### HgS (P3_221): density controlled by biaxial strain in the (11-20) plane

At which biaxial strain in the (11-20) plane does HgS (P3_221) attain a density of 7.84 g/cm³, to within 0.02 g/cm³? This was determined from rev-vdW-DF2 calculations performed with Quantum ESPRESSO 7.5. Calculations are available only at the following settings: -1.5, -0.75, 0, +0.75 and +1.5 %.

At -1.5 %, the calculation gives 8.01 g/cm³. It is known that stretching a crystal usually lowers its density. As the value so far was too high, the search moved to 0 %, where the result was 7.85 g/cm³. The tolerance is thus satisfied, and the search terminates after two runs.